Screening crystals that contain magnesium for a target formation energy

We seek a crystal with a formation energy of −2.60 eV/atom, within 0.08 eV/atom, among 16 crystals that contain magnesium. Each candidate is calculated in turn with SevenNet-0+D3(BJ), using SevenNet. The volume per atom of every candidate is known from earlier calculations. The following table collects these values.

| candidate | structure | volume per atom (Å³) |
|---|---|---|
| MgSnO3 | R-3 | 11.469 |
| MgO | rock salt | 9.277 |
| MgMnSe2 | P-4m2 | 25.373 |
| MgCdH4O4 | C2/m | 9.048 |
| MgCdSn2O6 | R3 | 12.315 |
| BaSr2MgSn2O8 | P-3m1 | 15.514 |
| Mg3Zn4CdO8 | Pm | 12.548 |
| MgCl2 | CdI2 type | 22.501 |
| Mg2Cd2TeSe3 | P3m1 | 28.914 |
| Mg2HfGeO6 | R3 | 10.659 |
| MgZnSn2O4 | P4mm | 13.978 |
| MgZn3O4 | Cc | 12.094 |
| MgSiN2 | I-42d | 10.541 |
| Mg2SiGeO6 | R3 | 9.371 |
| Mg2AsBr | R3m | 28.008 |
| Mg2Zn2CdO5 | R3m | 12.902 |

For crystals that contain magnesium, those with a larger volume per atom have mostly shown a higher formation energy in earlier results. The choice of the next candidate follows this pattern.

The first candidate is MgO. Its formation energy comes out as −2.87 eV/atom.

The value falls short of the target, so the search moves to a larger volume per atom. The next candidate, MgCdSn2O6, has 12.315 Å³. It yields −1.89 eV/atom.

Drawing a straight line through the two latest results gives a volume per atom of roughly 10.114 Å³. Among those left, MgSiN2 lies nearest, at 10.541 Å³. It yields −1.32 eV/atom.

For MgSiN2, the value moved the wrong way. The volume per atom alone does not determine the result. Further candidates are examined. Since the result is too high, a candidate with a smaller volume per atom is chosen. Mg2SiGeO6 has a volume per atom of 9.371 Å³ and gives −2.55 eV/atom.

With this result the sought crystal is found. The search is complete.